Tuning the density of Hf3NbO8 (Amm2) by biaxial strain in the (001) plane

Which biaxial strain in the (001) plane gives Hf3NbO8 (Amm2) a density of 8.97 g/cm³, within 0.02 g/cm³? This is determined with PBE in the unnamed code. The available settings are limited to 0, +0.75, +1.5 and +2.25 %.

Starting at +1.5 % gives 9.08 g/cm³. The value so far is too high. Since stretching a crystal usually lowers its density, the next run uses +2.25 %, which gives 8.98 g/cm³. The result is within the tolerance, and the search stops.